# Determination of the biaxial strain in the (100) plane at which MgSiO3 (C2/m) attains a target strain normal to the plane

It was to be determined at which biaxial strain in the (100) plane the strain normal to the plane of MgSiO3 (C2/m) comes to -1.5 % within 0.3 %. Calculations were performed with VASP 6.6.1 at the LDA level. For this search, computations are limited to the settings -3, -1.5, +1.5 and +3 %.

Initially, -3 % was used, and 3.2 % was obtained. A value that is too high has been obtained up to this point. Since a crystal that is stretched in a plane usually gets thinner across it, the setting -1.5 % is selected next, and the result is 1.6 %.

Drawing a straight line through the last two points yields about +1.4 % for the target. The next run was therefore performed at +1.5 %, giving -1.4 %. The target of -1.5 % is thus met within the tolerance, and the search is ended after three runs.

The complete sequence of runs is given in the following table.

```
strain (%),normal strain (%)
-3,3.2
-1.5,1.6
1.5,-1.4
```